Goal for Nb7Co6 (R-3m): find the biaxial strain in the (0001) plane at which its strain normal to the plane reaches 1.661 %, within 0.200 %. We calculate this with PET-MAD-S 1.6 in UPET. The available settings are limited to -2, -1, +1 and +2 %, and the answer must be sought among these.

The first run, at +2 %, gives -1.618 %. The value so far is too low. Since a crystal that is stretched in a plane usually gets thinner across it, the next run uses -1 %, which gives 0.824 %. From a straight line through the two latest results, the target should be near -2.0 %. At -2 %, the closest option, the result is 1.652 %. Close enough to 1.661 %, so we're done.